### Adjusting the pressure to set the density of ZnO (zinc blende)

This section asks which pressure gives ZnO (zinc blende) a density of 6.002 g/cm³, within 0.010 g/cm³. Each run is a rigid-ion Morse calculation in LAMMPS. Runs can be carried out at 0, 1.5, 3 and 6 GPa but not in between or beyond these settings.

A first calculation at 0 GPa yields 5.797 g/cm³.

It is well established that pressure raises the density. With the current value too low, the sensible next choice is 3 GPa, and it yields 5.907 g/cm³.

From a linear estimate based on the last two runs, the target lies at about 5.6 GPa. Running at 6 GPa, the nearest available setting, yields 6.008 g/cm³.

The result falls within the tolerance, which completes the search in three runs.